**Mean nearest-neighbour distance of Ge (P4_32_12) as a function of biaxial strain in the (001) plane**

The mean nearest-neighbour distance of Ge (P4_32_12) was to be brought to 2.492 Å, within 0.001 Å, by choice of the biaxial strain in the (001) plane. The runs used Tersoff in LAMMPS. Runs were possible only at the following settings: -0.5, 0, +0.5 and +1 %.

The run at +1 % came first and gave 2.511 Å.

So far the value had been too high. It is known that stretching a crystal usually moves its atoms apart. On that basis 0 % was chosen next, and it gave 2.499 Å.

A straight line through the last two runs reached the target at about -0.58 %. The nearest setting available, -0.5 %, gave 2.492 Å.

With this the target was reached within the tolerance. The search took three runs in total.